A survey of crystals of space group P-3m1 that contain sulfur in pursuit of a target minimum direct gap

One at a time, 8 crystals of space group P-3m1 that contain sulfur are examined with rev-vdW-DF2 in Quantum ESPRESSO to find a crystal whose minimum direct gap comes to 0.4 eV, within 0.1 eV.

The following table gives the volume per atom for every candidate, taken from earlier calculations.

```
candidate  volume per atom (Å³)
SnSeS                     24.70
PtSnS4                    20.80
Al2SeS                    23.53
HfPtS4                    20.56
GeAs4Te6S                 26.84
Ga2SeS                    23.36
ZrHfS4                    22.38
BS                        13.88
```

In crystals of space group P-3m1 that contain sulfur, as earlier calculations show, a larger volume per atom mostly coincides with a smaller minimum direct gap. The search takes this tendency as its guide. Calculated first, ZrHfS4 has a minimum direct gap of 1.5 eV. The last result lies above the target, which points to a crystal with a larger volume per atom. GeAs4Te6S, at 26.84 Å³, produces 0.4 eV. This is the crystal the search was meant to find, and it took two runs to reach it.